### Tuning the longitudinal speed of sound of Sc2O3 (Pnma) through the share of Sc replaced by Y

The question was at which share of Sc replaced by Y the longitudinal speed of sound of Sc2O3 (Pnma) reached 6.888 km/s, within 0.040 km/s. We answered it with PBEsol calculations in the unnamed code. We could run the calculations at 0, 25, 50 and 100 % and at no other settings.

The first run was at 0 %. It gave 8.074 km/s. The first run had used the setting at one end of the range. Its result was too high. Only settings on one side were left. The next was 25 %. It gave 6.897 km/s. This was within the tolerance. The search stopped.